Here the mean nearest-neighbour distance of Ba2LaTaO6 (R-3) should come out at 2.195 Å, within 0.002 Å. The unknown is the biaxial strain in the (0001) plane. We search for it with PET-OMat-S runs in UPET. Runs are only possible at -2, -1, 0, +1 and +2 %.

To begin, we take 0 %. This yields 2.205 Å. The result so far is too high. Physics gives a guide here: stretching a crystal usually moves its atoms apart. Following it, we choose -2 % and obtain 2.189 Å. On a straight line through the last two results, the target lies at about -1.3 %. At -1 %, the nearest available setting, we get 2.196 Å. The target is met, so the search finishes.

All of these runs are collected in the following table. They appear in the order they were carried out.

```
strain (%)  mean nearest-neighbour distance (Å)
0                                         2.205
-2                                        2.189
-1                                        2.196
```